Goal: a maximum zone-centre phonon frequency without LO shift of 663 cm⁻¹, within 20 cm⁻¹, among 9 crystals that contain iron. Candidates are calculated singly with PBEsol in VASP. Table: volume per atom for each candidate, taken from earlier calculations.

| candidate | structure | volume per atom (Å³) |
|---|---|---|
| ThFe2 | cubic Laves | 15.9 |
| TiFe | CsCl type | 12.4 |
| AlFeBi2O6 | R3 | 11.7 |
| La2InFeO6 | R-3 | 13.0 |
| FeCoNiPd | Pmmm | 11.8 |
| FeNi2Pt | Pmmm | 11.9 |
| YFeO3 | cubic perovskite | 10.3 |
| AlFeO3 | R32 | 9.2 |
| FeTe2 | Pnnm | 20.4 |

The choice of candidate rests on a trend from earlier results for crystals that contain iron. Those with a larger volume per atom mostly show a lower maximum zone-centre phonon frequency without LO shift.

We start with La2InFeO6 and obtain 637 cm⁻¹.

Too low, so we move to a smaller volume per atom. For TiFe, with 12.4 Å³, the result is 252 cm⁻¹.

For TiFe, the result lies further from the target than before. This shows that the volume per atom does not determine everything. Since the value is too low, we choose AlFeO3, whose volume per atom is smaller, at 9.2 Å³. Its result is 672 cm⁻¹.

Its value matches the target of 663 cm⁻¹ within the tolerance, so this is the crystal we were looking for.